**Target formation energy within crystals of space group C2/c**

The question is which of 16 crystals of space group C2/c has a formation energy of −3.00 eV/atom, within 0.10 eV/atom. The formation energy is calculated for one candidate at a time with r2SCAN in VASP. The table below lists one value per candidate. That value is the mean nearest-neighbour distance, taken from earlier calculations.

```
candidate  mean nearest-neighbour distance (Å)
Mn2CrO4                                   1.95
Na3BS3                                    2.24
LuTaO4                                    1.96
ZnSi2SnO6                                 1.71
YSc2N3                                    2.27
AgSbS2                                    2.46
CaSi2O5                                   1.73
Ge2SnO6                                   1.77
TiGe2O6                                   1.76
BaCuAgO2                                  2.03
SiO2                                      1.61
MgSi2SnO6                                 1.73
InCuW2O8                                  1.90
NaMgBO3                                   1.68
NaMgAlS3                                  2.33
YTaO4                                     1.97
```

Earlier results for crystals of space group C2/c show a trend. Those with a larger mean nearest-neighbour distance mostly have a higher formation energy. This guides the choice of candidate.

Candidate one is NaMgAlS3. The calculated value is −1.27 eV/atom. The value is too high. The search moves to a smaller mean nearest-neighbour distance. For InCuW2O8, with 1.90 Å, the result is −2.01 eV/atom. The target is lower. Hence SiO2 is tried, whose mean nearest-neighbour distance is smaller at 1.61 Å. Its value is −3.06 eV/atom. The candidate SiO2 meets the target with −3.06 eV/atom. The search took three runs.